Search over biaxial strain in the (0001) plane for a target density of SiC (P6_3mc)

Target: a density of 3.31 g/cm³ (tolerance 0.01 g/cm³) for SiC (P6_3mc), to be reached by adjusting the biaxial strain in the (0001) plane. Method PBEsol, code VASP 6.6.1. Runs are possible at -2.4, -1.6, -0.8 and 0 % only.

The first run, at -2.4 %, gives 3.36 g/cm³.

Stretching a crystal usually lowers its density. With the value too high, -0.8 % is the next setting, and it yields 3.26 g/cm³.

From the last two runs, a linear estimate gives roughly -1.60 %. The closest setting that can be used is -1.6 %. It yields 3.31 g/cm³.

This matches the target within tolerance. Three runs in total.